Searching crystals that contain lanthanum for a target volume per atom

Question: which of 13 crystals that contain lanthanum reaches a volume per atom of 32.65 Å³, within 0.80 Å³? I answer it one calculation at a time, with PBEsol in VASP. The mean atomic mass is known in advance for all candidates:

```
candidate     structure  mean atomic mass (u)
CaLa2FeO6           R-3                    47
SrLa3As3S         P-6m2                    95
LaLuCu2Te2O2       P4mm                    91
La6ZnSiC2        P4/mmm                    95
LaTiCoAu           Amm2                   111
LaAuO2         P6_3/mmc                    92
LaHf2TaO8           I-4                    67
La2ZnO4          I4/mmm                    58
LaNiSi2            Cmcm                    63
La8Se3S5O4           P1                    79
La2Si2O7           C2/m                    41
LaTlAsCl            R3m                   113
LaLuV2O8          I-4m2                    45
```

Previous results for crystals that contain lanthanum link mean atomic mass and volume per atom. Those with a higher mean atomic mass mostly have a larger volume per atom, and I choose on that basis.

CaLa2FeO6 comes first. It gives 12.62 Å³. Below target. The next choice is LaTlAsCl, with a higher mean atomic mass of 113 u, giving 31.97 Å³. This crystal fits, which ends the search.